**Finding a suitable elastic constant C44 among crystals that contain aluminium**

The question was which of 17 crystals that contain aluminium would reach an elastic constant C44 of 152.7 GPa, to within 6.0 GPa. To answer it, the elastic constant C44 was calculated for one candidate after another with PET-OMAD-S+D3(BJ), using UPET 0.3.1. Earlier calculations had given the formation energy for each candidate, as shown in the following table.

```
candidate    structure  formation energy (eV/atom)
AlB5P6           P-6m2                        0.41
AlGa4Sb5           R3m                       -0.06
Al4InP5            R3m                       -0.42
GaAlN2            R-3m                       -0.89
Al2SbAs          P-4m2                       -0.17
YScAl2N4          R-3m                       -1.65
LiAlSi2N4          I-4                       -1.40
Mg2AlAgS4        I-42m                       -1.16
Al2InSb2As       I-4m2                       -0.08
Al4TeSeS2         P3m1                       -0.60
YScAlN3           P3m1                       -1.77
Al3GaTe2SeS       P3m1                       -0.44
AlGaIn4N6         P3m1                       -0.34
Al5SbAs2P2       I-4m2                       -0.33
AlGa2In3As6      P-4m2                       -0.20
ScAl2GaN4         R-3m                       -1.34
Al2AsP             R3m                       -0.43
```

For crystals that contain aluminium, earlier results had shown that a higher formation energy mostly went with a lower elastic constant C44. The next candidate was chosen with this in mind.

I started with GaAlN2, which gave 136.2 GPa. The value was too low. The next candidate therefore had a lower formation energy: ScAl2GaN4, with -1.34 eV/atom, which gave 150.3 GPa. Since this was close enough to 152.7 GPa, this crystal was the one looked for and the search ended after two runs.